## Exercise: setting the mean nearest-neighbour distance of K2Te (antifluorite) by changing the pressure

Using PBEsol in GPAW, we search for the pressure at which the mean nearest-neighbour distance of K2Te (antifluorite) equals 3.267 Å within 0.010 Å. You can only run the calculation at the following settings: 0, 1.5, 3 and 4.5 GPa.

Starting at 0 GPa, we obtain 3.494 Å.

We move to 1.5 GPa, since the value so far is too high and pressure usually brings the atoms closer together. This run gives 3.397 Å.

A linear estimate based on the last two runs points to about 3.5 GPa. We take the nearest available setting, 3 GPa, which gives 3.326 Å.

Fitting a straight line through the last two runs gives about 4.2 GPa for the target. The next run is therefore at 4.5 GPa, the nearest available setting, and gives 3.271 Å.

The result is within the tolerance, and the search is finished after four runs.